We seek the biaxial strain in the (0001) plane at which the maximum zone-centre phonon frequency without LO shift of MgGeN2 (P3m1) comes to 821 cm⁻¹, within 1 cm⁻¹. Each run is a calculation with PBEsol in GPAW 26.7.0. Only the settings -0.5, 0, +0.5 and +1 % can be computed.

The search starts at 0 %, where the value is 832 cm⁻¹. With the value above the target, a probe at +0.5 % follows. It returns 827 cm⁻¹. The last two runs define a straight line. It meets the target at roughly +1.10 %, so the next run is at +1 %. The value is 821 cm⁻¹. This value is close enough to the target of 821 cm⁻¹. No further run is needed.

All of these runs are collected in the following table. They appear in the order in which they were carried out.

```
strain (%)  max. phonon at Γ, no LO shift (cm⁻¹)
0                                            832
0.5                                          827
1                                            821
```